## Finding the share of Br replaced by I that gives Cs2Pb2Br3Cl3 (Pmmm) a target formation energy

Using PBEsol in GPAW, I searched for the share of Br replaced by I that gives Cs2Pb2Br3Cl3 (Pmmm) a formation energy of −1.3593 eV/atom, within 0.0060 eV/atom. Runs were possible only at 0, 33.3, 66.7 and 100 %, so the answer is limited to these settings.

The run at 0 % comes first and gives −1.4797 eV/atom.

The first run uses the setting at one end of the range and gives a value that is too low. Only settings on one side remain, so 66.7 % comes next. It gives −1.3925 eV/atom.

From a straight line through the last two points, the target should lie at about 92 %. The closest setting I can use is 100 %, and it gives −1.3561 eV/atom.

This falls within the tolerance, so I ended the search.